### Which of the crystals that contain silicon reaches the target Debye temperature

Which of 10 crystals that contain silicon reaches a Debye temperature of 273.39 K within 10.00 K? We answer this by calculating each candidate in turn with SevenNet-0 in SevenNet 0.13.0. We start from the mean atomic mass, which the table gives for each candidate.

```
candidate       structure  mean atomic mass (u)
Nb8Ni2SiSn           P422                    84
TaSiC2              P-4m2                    58
MgZnSi2O6            I222                    24
Si3Ge3SnC              Cm                    54
NiPtSi       half-Heusler                    94
Co3IrSi3Ge             Pm                    66
Zr3HfSi4               Pm                    71
VMoSi4               C2/m                    43
Si5SnC6              P3m1                    28
ZrTiTaNiSi4            Pm                    61
```

Earlier results for crystals that contain silicon show that those with a higher mean atomic mass mostly have a lower Debye temperature. This guides the choice of candidates. The search starts with ZrTiTaNiSi4 and yields 347.63 K. The result exceeds the target. We therefore pick Zr3HfSi4, whose mean atomic mass is higher at 71 u, and obtain 381.07 K. Zr3HfSi4 breaks the rule of thumb, since its result moves away from the target. Other factors besides the mean atomic mass matter, so the search continues. Since the value lies above the target, we choose a higher mean atomic mass and calculate Nb8Ni2SiSn (84 u), which gives 273.50 K. This crystal is the one the search looks for, so it ends here.